The pressure is varied until the lattice parameter c of Al4Sb2AsP (Pm) comes to 8.421 Å, within 0.007 Å. The runs use CHGNet 0.3.0 in the chgnet package. Only 0, 1.5, 3 and 4.5 GPa are possible as settings for the runs.

A first run at 4.5 GPa gives 8.293 Å.

So far the result is too low. It is known that pressure usually shortens the lattice parameters. This points to 1.5 GPa as the next setting, which gives 8.345 Å.

That step went the right way, though not far enough. A run at 0 GPa, further in the same direction, gives 8.425 Å.

That lies within the tolerance around the target of 8.421 Å. The search stops here.